This section records a search for the strain along [100] under uniaxial stress at which the volume per atom of Nb2O5 (Cmmm) equals 13.91 Å³ to within 0.01 Å³. All runs used WC in SIESTA 5.4.2. Calculations are possible at -2.4, -1.2, 0, +1.2 and +2.4 % only, and at no other setting.

At -2.4 %, the first run gives 13.73 Å³. So far the value is too low. Since stretching a crystal usually gives it more volume, I moved to -1.2 %, which gives 13.79 Å³.

The linear estimate from the last two runs is about +1.2 %. I used +1.2 %, the nearest setting available, and it gives 13.91 Å³. This meets the target: at +1.2 % the result is 13.91 Å³, after three runs in all.